Here we search among crystals. There are 10 crystals that contain carbon to choose from. We want a maximum zone-centre phonon frequency without LO shift of 1470.84 cm⁻¹ (within 10.00 cm⁻¹). Each calculation uses the unnamed code with r2SCAN and covers one candidate. Earlier calculations give the mean nearest-neighbour distance of each candidate. They are listed below.

| candidate | mean nearest-neighbour distance (Å) |
|---|---|
| Ge3C (P3m1) | 2.13 |
| Ti2CO (R-3m) | 2.12 |
| ZrSn3C4 (P-43m) | 2.19 |
| TaNbCN (Pmm2) | 2.24 |
| KCdCO3F (P-6m2) | 1.76 |
| GeSn2C (P3m1) | 2.33 |
| HfTaNb2C4 (P4/mmm) | 2.26 |
| Hf2TiC2N (P3m1) | 2.23 |
| Al4CN2O (I-42m) | 1.91 |
| Zr2PC (P-3m1) | 2.44 |

Among crystals that contain carbon, a larger mean nearest-neighbour distance mostly goes with a lower maximum zone-centre phonon frequency without LO shift. This guides our choice. First up: Ti2CO. We get a maximum zone-centre phonon frequency without LO shift of 687.89 cm⁻¹. With the result below the target, the search moved to KCdCO3F, whose mean nearest-neighbour distance is smaller at 1.76 Å, and obtained 1469.82 cm⁻¹. We have found the crystal we were looking for. The search is over.